# Finding the biaxial strain in the (111) plane at which InP (zinc blende) reaches the wanted volume per atom

You want to know what biaxial strain in the (111) plane brings the volume per atom of InP (zinc blende) to 26.16 Å³, give or take 0.04 Å³. I find out with WC in SIESTA. The available runs cover -0.75, 0, +0.75 and +1.5 %, with nothing in between.

My first run is at 0 %. It gives 25.90 Å³. So far the value comes out too low. I choose +1.5 % next because stretching a crystal usually gives it more volume, and it gives 26.45 Å³. From the last two runs, a linear estimate gives about +0.71 %. The nearest available setting is +0.75 %, and there I get 26.18 Å³. That result is close enough to 26.16 Å³, and the search ends after three runs.